### Tuning CaFe2As2 (I4/mmm) to a target shortest interatomic distance by way of the pressure

Target: a shortest interatomic distance of 2.283 Å for CaFe2As2 (I4/mmm), within 0.001 Å, to be reached by adjusting the pressure. Runs use PBEsol in the unnamed code. Runs are possible only at -2, -1, 0, 0.3, 0.7, 1.5, 3, 7.5 and 10 GPa.

At 0 GPa the result is 2.279 Å. Current result too low, and pressure usually brings the atoms closer together, so the search moves to −1 GPa. Result: 2.283 Å. This is within the tolerance, so the search ends.